Among 11 crystals that contain scandium, one with a density of states near the Fermi level of 0.167 states/eV per atom is sought. The tolerance is 0.030 states/eV per atom. Candidates are calculated one after another with PBEsol in VASP 6.6.1.

The table shows the mean nearest-neighbour distance for each candidate. These values were obtained in earlier calculations.

```
candidate   structure  mean nearest-neighbour distance (Å)
Sc2InC       P6_3/mmc                               2.5055
Sc4Te3           R-3m                               2.8770
ScVAlC          P-6m2                               2.2886
HoScSb2          R-3m                               2.9547
YSc2N3         I4/mmm                               2.2146
ScHgF4           R-3m                               2.1761
ScNbGe4          F222                               2.6703
ScCrGa2        P4/mmm                               2.6770
ScGaCuC2        P-4m2                               2.1936
Sc2GaAuGe2       Pmm2                               2.6247
ScCu2Pd        P4/mmm                               2.7159
```

The choice of candidates is guided by earlier results. For crystals that contain scandium, those with a larger mean nearest-neighbour distance mostly have a higher density of states near the Fermi level.

ScGaCuC2 is calculated first. It gives 0.815 states/eV per atom. Too high a value calls for a smaller mean nearest-neighbour distance. The next candidate is ScHgF4, at 2.1761 Å. The result is 0.157 states/eV per atom. The result matches the target of 0.167 states/eV per atom within the tolerance. The search ends with this crystal.